Finding the strain along [001] under uniaxial stress that gives HfCrFe2 (P4/mmm) the volume per atom I want

The question is at which strain along [001] under uniaxial stress the volume per atom of HfCrFe2 (P4/mmm) reaches 12.917 Å³, within 0.009 Å³, and PET-MAD-S 1.6 calculations in UPET are used to find it. The calculations can only be done at -3.6, -2.4, -1.2 and 0 %, not at values in between.

The first run, at -2.4 %, gives 12.849 Å³. The value so far is too low, and since stretching a crystal usually gives it more volume, the next setting to try is 0 %, which gives 12.978 Å³. A linear estimate from the last two results points to roughly -1.1 %. Running at -1.2 %, the nearest setting to that, gives 12.911 Å³. The result is within the tolerance, which ends the search after three runs.